The task is to find a crystal with a Debye temperature of 970 K, within 30 K. There are 11 crystals of space group R-3m to choose from. We calculate them one by one with PET-OMAD-S in UPET. Below is the volume per atom of each candidate, as found in earlier calculations.

| candidate | volume per atom (Å³) |
|---|---|
| NaBiS2 | 23.5 |
| Zn2TeSe | 20.4 |
| Cu2AgPt | 13.7 |
| CsLuS2 | 26.9 |
| Si3Ge3N8 | 9.1 |
| In2TeC | 19.9 |
| Zn3In2 | 20.0 |
| KBiS2 | 26.6 |
| Na4TlBrCl4 | 24.6 |
| RbBiS2 | 28.0 |
| TiB12C2 | 7.6 |

Earlier results hold a useful hint for crystals of space group R-3m. Those with a larger volume per atom tend to have a lower Debye temperature. So the volume per atom guides the search.

The search begins with RbBiS2, which gives 228 K.

This is too low. So we pick a crystal with a smaller volume per atom: Si3Ge3N8, with 9.1 Å³. It gives 974 K.

This is the crystal we want. It took two runs to find it.